**Worked example: finding the pressure at which TiO2 (Pnma) reaches a chosen density**

The task: find the pressure at which TiO2 (Pnma) has a density of 4.4 g/cm³, give or take 0.1 g/cm³. Each trial is a HISS calculation run in the unnamed plane-wave code. For this exercise, a calculation can be done at 0, 5, 10 and 20 GPa, but not in between or beyond these values.

The first run, at 0 GPa, gives 3.9 g/cm³.

The value so far is too low. Since pressure raises the density, the next setting should be 10 GPa. It gives 4.3 g/cm³. We are done. At 10 GPa the result is 4.3 g/cm³, close enough to the target of 4.4 g/cm³, after two runs in total.